Pressure needed for a given effective hole mass in TaNbO5 (P2_1/m)

This search varies the pressure for TaNbO5 (P2_1/m). The target is an effective hole mass of 1.929 mₑ, give or take 0.008 mₑ. The calculations use PBEsol in VASP. Runs are possible only at 0, 4, 8 and 16 GPa.

We start at 0 GPa. The result is 2.095 mₑ. The first run sat at the edge of the available settings. Its value came out too high. All remaining candidates lie on one side, and 8 GPa is next. It yields 2.016 mₑ.

The last two runs, joined by a straight line, hit the target near 16.8 GPa. The closest available setting is 16 GPa, which gives 1.931 mₑ. This falls within the tolerance of the target value, 1.929 mₑ. The search ends after three runs.